Here we have 13 crystals of space group P3m1, and we want the one whose minimum direct gap is 4.346 eV, give or take 0.200 eV. The minimum direct gap of each candidate gets calculated with PW91 in GPAW, one after the other.

We can write down the formation energy for each candidate, since earlier calculations already give it:

| candidate | formation energy (eV/atom) |
|---|---|
| LuYO3 | −3.542 |
| ZnSn2SeS2 | −0.442 |
| AlGa2P3 | −0.508 |
| LaYO3 | −3.496 |
| YScO3 | −3.526 |
| Mg4TeSeS2 | −1.258 |
| ScGaAsP | −0.642 |
| YAlO3 | −3.065 |
| Zn4TeSeS2 | −0.669 |
| ZnCd2SeS2 | −0.663 |
| GaInN2 | −0.112 |
| ScGaN2 | −1.014 |
| YScAlN3 | −1.502 |

So for crystals of space group P3m1, earlier results say the formation energy and the minimum direct gap mostly move in opposite directions. A higher formation energy tends to mean a smaller minimum direct gap, and we pick on that basis.

First up is YScO3, at 3.961 eV.

The result lies below the target. The next candidate therefore has a lower formation energy, namely LuYO3 at −3.542 eV/atom, and gives 4.149 eV.

The crystal LuYO3 meets the target with 4.149 eV, after two runs.